**AlGa3AsP3 (Cm): ionisation energy against thickness of a film with (010) faces**

This run series determines the thickness of a film with (010) faces at which the ionisation energy of AlGa3AsP3 (Cm) reaches 5.371 eV, within 0.009 eV. Each run is a PBE calculation in VASP. Calculations are restricted to the settings 3.9, 5.9, 7.9 and 9.8 Å.

The starting setting is 9.8 Å. The calculated value there is 5.319 eV. With 5.9 Å, the second run gives 5.391 eV. It is chosen because the first run, made at the end of the range, gave a value that is too low. Only one side of the range was left to search. The results at 5.9 Å and 9.8 Å bracket the target. The next run therefore uses 7.9 Å, which lies between them. It gives 5.369 eV. The result matches the target of 5.371 eV within the tolerance. No further runs are needed.